Screening of crystals that contain gallium for a chosen value of the band gap

Among 12 crystals that contain gallium, I look for a band gap of 2.10 eV within 0.09 eV. Each candidate is calculated in turn with WC in SIESTA. Before these calculations, I relaxed the crystal structures with a different method, PBE. I use the known mean atomic mass of the candidates, given below, to guide the search.

```json
[
  {"candidate": "Al3Ga3AsP5 (Pmm2)", "mean atomic mass (u)": 43.33},
  {"candidate": "AlGaSe3 (Cc)", "mean atomic mass (u)": 66.72},
  {"candidate": "Sc2GaN3 (Immm)", "mean atomic mass (u)": 33.61},
  {"candidate": "Al2Ga2InAs2P3 (Cm)", "mean atomic mass (u)": 55.10},
  {"candidate": "Mn6GaPbC2 (P4/mmm)", "mean atomic mass (u)": 63.06},
  {"candidate": "Al3GaO6 (R3)", "mean atomic mass (u)": 24.67},
  {"candidate": "Ga2SeS (Pmn2_1)", "mean atomic mass (u)": 62.62},
  {"candidate": "LuScGa2O6 (P-3m1)", "mean atomic mass (u)": 45.54},
  {"candidate": "Sc2Ga3BN6 (Cm)", "mean atomic mass (u)": 32.83},
  {"candidate": "GaInO3 (R3c)", "mean atomic mass (u)": 46.51},
  {"candidate": "GaInAs2 (R3m)", "mean atomic mass (u)": 83.60},
  {"candidate": "Zn3Al2GaTl3O12 (Cm)", "mean atomic mass (u)": 53.57}
]
```

Earlier results for crystals that contain gallium show that those with a higher mean atomic mass mostly have a smaller band gap. I use this trend to guide the choice of the next candidate. GaInO3 is calculated first and gives 1.34 eV. The value lies below the target, so I select Sc2GaN3, with a lower mean atomic mass of 33.61 u. I find 0.79 eV. With Sc2GaN3, the value moved away from the target. Evidently the mean atomic mass is not the only factor at play. With the result below the target, I move to Al3GaO6, whose mean atomic mass of 24.67 u is lower. The calculation gives 4.45 eV. A straight line through the last two results puts the target at a mean atomic mass of about 30.41 u. Of the remaining candidates, Sc2Ga3BN6 (32.83 u) comes closest and gives 2.11 eV. I therefore take this crystal as the one I was looking for, since its result meets the target within the tolerance. In total I made four runs.